### The shear modulus of crystals of three elements and the search for a specified value

Which of 9 crystals of three elements has a shear modulus of 15 GPa, to within 2 GPa? To answer this, candidates are calculated one after another with PET-OMat-S+D3(BJ) in UPET. Earlier calculations provide the volume per atom for every candidate, as given in the following table.

```
candidate,volume per atom (Å³)
CaCdBr4 (C2/m),30.597
GaAlSb2 (Cm),28.991
Sb4Te5Se (Cm),30.857
BiSbTe3 (P2/m),32.979
AlInS3 (R3c),19.250
Ga3In5S8 (Cm),24.238
TiSi5N8 (I-4),10.083
Sc2Zn2S5 (P-3m1),18.544
GaIn2N3 (I-4m2),14.241
```

In earlier results for crystals of three elements, the crystals with a larger volume per atom mostly have a lower shear modulus. The search makes use of this.

1. The first candidate is AlInS3, with a calculated shear modulus of 34 GPa.
2. As the result exceeds the target, the next candidate should have a larger volume per atom. Ga3In5S8, at 24.238 Å³, is chosen and yields 18 GPa.
3. The value is above the target. A larger volume per atom is therefore sought, and GaAlSb2 (28.991 Å³) is calculated next, giving 29 GPa.
4. With GaAlSb2, the result moves in the opposite direction to that suggested by the rule of thumb. The volume per atom is clearly not all that counts, and the search continues with the remaining candidates. Since the result is too high, the search moves to a larger volume per atom. The candidate BiSbTe3, whose volume per atom is 32.979 Å³, gives 16 GPa.

Accordingly, this is the crystal sought, and the search is concluded.